The question is at which number of layers the band gap of GaSe (R3m) reaches 1.072 eV, within 0.050 eV. This is answered by calculations with PBE+D3(BJ) in Quantum ESPRESSO 7.5. Apart from 1, 2, 3 and 4 layers, no settings are accessible to the runs.

The first run, at 2 layers, gives 1.481 eV. Too high a value is obtained. To find the direction, a further run was made at 4 layers, with a result of 1.091 eV. The target of 1.072 eV is thus met within tolerance, and the search stops here.